For CsF (rock salt), we look for the share of Cs replaced by K at which the Debye temperature comes to 338 K within 8 K. All runs use PBEsol and are done in Quantum ESPRESSO. Runs can be done at 0, 25, 75 and 100 %, but not at any setting in between or beyond.

The first run, at 0 %, gives 167 K. The first run used the setting at one end of the range, and its value came out too low. That leaves only settings on one side, so the next run uses 25 %. It gives 188 K.

Still short of the target in the same direction, we continue to 75 %, which gives 259 K. The direction was right, but the step fell short. Continuing to 100 % gives 333 K. That is close enough to the target of 338 K, so the search ends after four runs.